Finding the pressure at which WSnSe4 (Pmn2_1) reaches a given density

In this exercise we look for the pressure at which WSnSe4 (Pmn2_1) has a density of 7.33 g/cm³, within 0.03 g/cm³. The calculations are done with rev-vdW-DF2 in VASP. In this exercise the calculations can be carried out only at the settings 0, 1, 2 and 4 GPa, so the answer must be chosen from among these values.

Starting at 1 GPa, we find 7.18 g/cm³.

So far the value is too low. Since pressure raises the density, the next setting should lie on the side that corrects this, and we therefore try 2 GPa, which gives 7.35 g/cm³.

The result lies within the tolerance, and the search for 7.33 g/cm³ is complete after two runs.